Using LDA in VASP 6.6.1, we go through 11 crystals that contain niobium one by one, looking for a formation energy of -3.53 eV/atom within 0.06 eV/atom.

The following table gives the known mean atomic mass of each candidate.

```
candidate,structure,mean atomic mass (u)
TaNb2N3,P-6m2,68
TiNbMo2,Heusler,83
NbMo,CsCl type,94
ZrHfNb2W2,Pmma,137
Ta3NbC4,R-3m,85
Nb3Ge2Sn2C3,R3m,70
Sc2TaNbO8,P-1,41
NbWMo2,P2/m,117
TiNbFe4,P6_3mc,61
TaNbC2,Imma,74
NbMnGe,P-62m,73
```

To pick the next candidate, it helps that in earlier results for crystals that contain niobium, those with a higher mean atomic mass mostly had a higher formation energy. We start with Ta3NbC4, which gives a formation energy of -0.66 eV/atom. The value lies above the target, and Sc2TaNbO8, whose mean atomic mass of 41 u is lower, is tried next. The result is -3.55 eV/atom. That fits the target of -3.53 eV/atom, so this crystal is the answer.